At what biaxial strain in the (001) plane does the mean nearest-neighbour distance of Ga2InSbN2 (Imm2) come to 2.1475 Å, within 0.0020 Å? Calculations with PBEsol in SIESTA 5.4.2 will settle this. The calculations are limited to a fixed set of settings, namely -2, -1, 0, +1 and +2 %, and no values in between are available.

Starting at 0 %, we find 2.1642 Å. The value so far is too high. Since stretching a crystal usually moves its atoms apart, the next setting should lie on the side this indicates, and so we take -1 %, which gives 2.1566 Å. A linear estimate from the last two runs puts the target at roughly -2.2 %. The nearest setting is -2 %, which gives 2.1488 Å. The result is close enough to the target of 2.1475 Å, and no further runs are needed.

The table below lists every run described above, in the order in which they were made.

| strain (%) | mean nearest-neighbour distance (Å) |
|---|---|
| 0 | 2.1642 |
| -1 | 2.1566 |
| -2 | 2.1488 |